## Searching among point defects in crystals that contain aluminium for a chosen substitution energy

Calculations with PBE+D3(BJ) in the unnamed code are used to identify which of 9 point defects in crystals that contain aluminium reaches a substitution energy of 0.4 eV, within 0.1 eV. The candidates are treated one at a time.

For each candidate, the change in volume per atom is already known from previous calculations:

| candidate | crystal structure | defect | change in volume (%) |
|---|---|---|---|
| Al3Ga5Se8 | P3m1 | Cd-doped, cell of 64 atoms | 0.0 |
| Al4TeSeS2 | P3m1 | Zn-doped, cell of 32 atoms | −1.3 |
| Al3Tl3TeSe5 | Cm | Ti-doped, cell of 36 atoms | −0.7 |
| Al8Se5S3 | Pm | Cd-doped, cell of 32 atoms | −0.2 |
| NaAlTe2 | Amm2 | As-doped, cell of 36 atoms | −1.6 |
| Al2SeS | P-6m2 | P-doped, cell of 72 atoms | −0.4 |
| AlGaIn2Se3S | P3m1 | Ge-doped, cell of 32 atoms | 1.2 |
| Al4Se3S | P3m1 | Zn-doped, cell of 32 atoms | −1.3 |
| Al8Se7S | Cm | Pb-doped, cell of 32 atoms | 1.2 |

Previous results for point defects in crystals that contain aluminium reveal that the change in volume per atom and the substitution energy tend to rise together, those with a larger change in volume per atom mostly having a higher substitution energy. This helps to narrow the search. The search starts with Cd-doped Al8Se5S3, which gives 1.6 eV. The last result lies above the target, which points to a crystal with a smaller change in volume per atom. Zn-doped Al4TeSeS2, at −1.3 %, produces 0.3 eV. This crystal fulfils the requirement, and no further candidates need to be examined.